Goal: a mean nearest-neighbour distance of 2.3419 Å for Zn3CdS4 (P3m1), within 0.0010 Å, by varying the biaxial strain in the (0001) plane. All runs use PBEsol in VASP. Runs are possible only at -1, 0, +1 and +2 %.

The first run, at 0 %, gives 2.3399 Å. The current value is too low. Since stretching a crystal usually moves its atoms apart, the next run uses +1 %, which gives 2.3450 Å. Between 0 % and +1 %, two neighbouring settings, the result passes 2.3419 Å without either run falling within the tolerance. The best available setting is 0 %, with 2.3399 Å, and a linear estimate puts the target at about +0.4 %.